Of 11 crystals of four elements, the one whose minimum direct gap equals 3.416 eV to within 0.070 eV is to be identified. Calculations are done singly, with r2SCAN using VASP. All calculations start from geometries relaxed with rVV10.

As a guide, the mean atomic mass of each candidate is tabulated below.

| candidate | structure | mean atomic mass (u) |
|---|---|---|
| ScGe2SbTe5 | P3m1 | 105.6 |
| In2CdSnO4 | P4mm | 65.6 |
| WMoTe2Se2 | P3m1 | 115.5 |
| AlGa2BN4 | Cm | 29.2 |
| GeBi3SbTe7 | P3m1 | 142.9 |
| WMo3Se6S2 | P3m1 | 84.1 |
| AlGa2B2N5 | Imm2 | 25.8 |
| ScGe2SbS5 | P3m1 | 52.5 |
| PdPtSe4O10 | P-1 | 48.6 |
| Ge3SnTe2Se2 | Pm | 93.7 |
| In3GeSbSe7 | P3m1 | 91.0 |

In earlier work on crystals of four elements, crystals with a higher mean atomic mass have mostly shown a smaller minimum direct gap. The next candidate is chosen with this in mind.

First, WMoTe2Se2 was calculated, giving 1.097 eV.

Too low. Following the rule of thumb, AlGa2B2N5 was chosen next for its lower mean atomic mass of 25.8 u, and it gave 3.373 eV.

The result matches the target of 3.416 eV, so this is the crystal that was looked for. The search took two runs.